**Search for the pressure that gives InBN2 (P-4m2) a target density**

Target: a density of 6.487 g/cm³ for InBN2 (P-4m2), within 0.006 g/cm³, reached by adjusting the pressure. Each run is an r2SCAN calculation in VASP. Runs are restricted to the settings 0, 1.5, 3 and 4.5 GPa.

First, 3 GPa is tried, giving 6.446 g/cm³.

The value so far is too low. Since pressure raises the density, 4.5 GPa was run next. It gave 6.487 g/cm³.

This is within the tolerance of the target, and the search ends.